**Ta2O5 (Cmmm): dependence of the band gap on strain along [010] under uniaxial stress**

Target: a band gap of 2.06 eV (tolerance 0.01 eV) for Ta2O5 (Cmmm), adjusted through the strain along [010] under uniaxial stress. Method: LDA, SIESTA 5.4.2. Calculations are available only at -2, -1, 0, +1 and +2 %.

The initial calculation at 0 % yields 1.97 eV. As the value is below the target and its dependence on the setting is not yet known, a further run was made at −1 %, yielding 1.93 eV. Drawing a straight line through the last two points places the target at about +2.2 %. The run at +2 %, the nearest available setting, gives 2.06 eV. The deviation from the target of 2.06 eV is within the tolerance, and the search ends after three runs.